The aim is to find the biaxial strain in the (010) plane at which Cs2Pb2I3Br3 (Cmmm) attains a minimum direct gap of 1.303 eV, to within 0.010 eV. Calculations with PBEsol in FLEUR MaX-R8.1 provide the answer. Runs are available at -0.75, 0, +0.75 and +1.5 % and at no other settings.

We begin at +0.75 % and obtain 1.381 eV. The value lies above the target. One run alone does not reveal the direction, so we try 0 % next and obtain 1.302 eV. This is within the tolerance of the target value, so the search ends. The runs, interpolated, give exactly 1.303 eV at about +0.009 %.